### The effective hole mass across crystals of 5 elements: finding a match to a target

We have 12 crystals of 5 elements and want one with an effective hole mass of 1.9 mₑ, give or take 0.1 mₑ. The effective hole mass is obtained from LDA calculations in CP2K, for one candidate after another.

From earlier calculations, the candidates have these values of band gap:

| candidate | band gap (eV) |
|---|---|
| Mg2ZnCdSeS3 (Cm) | 1.8 |
| ScAlGa2In2N6 (P1) | 1.9 |
| ScAlSnPbO6 (R3) | 2.2 |
| Mg2ZnAl2Si3N8 (Pm) | 2.4 |
| YAl2Ga2InSb6 (Cm) | 0.4 |
| AlGa3InAs3P2 (Cm) | 0.9 |
| Sc4SbAs3Te4Se8 (R3m) | 0.3 |
| MgScGaSnN4 (Pm) | 1.4 |
| MgZn2CdSe3S (Cm) | 1.2 |
| MgZnGeSnO6 (R3) | 2.5 |
| ScInSiGeO7 (P1) | 3.3 |
| Al4Ga2As4PN (C222) | 0.4 |

In earlier results for crystals of 5 elements, candidates with a larger band gap have mostly had a larger effective hole mass, which points the search in a useful direction.

Our first choice is Sc4SbAs3Te4Se8. Its effective hole mass is 0.2 mₑ. To bring the value up, we pick Mg2ZnAl2Si3N8, whose band gap of 2.4 eV is larger. This yields 1.0 mₑ. That is too low, so next we take a crystal with a larger band gap: ScInSiGeO7, whose band gap is 3.3 eV. It gives 1.9 mₑ. Since the result lies within the tolerance, this is the crystal sought and no further candidates need checking.